Tuning the density of Si4Ge5Sn (Cm) through the biaxial strain in the (010) plane

This search aims to find the biaxial strain in the (010) plane at which Si4Ge5Sn (Cm) attains a density of 4.063 g/cm³, to within 0.010 g/cm³, using GFN1-xTB calculations in tblite. Because the runs could be performed only at 0, +1.2, +2.4 and +3.6 %, the search for the wanted value is restricted to these settings.

We begin at +2.4 %, which yields 4.001 g/cm³. The value so far was too low. Because stretching a crystal usually lowers its density, the next run used +1.2 %, which gave 4.066 g/cm³.

The result falls within the tolerance, which ends the search after two runs. By interpolation between the runs, the setting for exactly 4.063 g/cm³ is about +1.26 %.